Search over strain along [0001] under uniaxial stress for a target mean nearest-neighbour distance of Y3Pd4 (R-3)

The task was to determine at which strain along [0001] under uniaxial stress Y3Pd4 (R-3) has a mean nearest-neighbour distance of 2.863 Å to within 0.001 Å. I answered it with MEAM runs in LAMMPS. Calculations can be carried out at 0, +1.5, +3 and +4.5 % and at no other setting.

The first run, at +3 %, gave 2.856 Å. The value so far is too low. Since stretching a crystal usually moves its atoms apart, I moved to +4.5 %, which gave 2.863 Å. The result lies within the tolerance of the target, so no further runs are needed.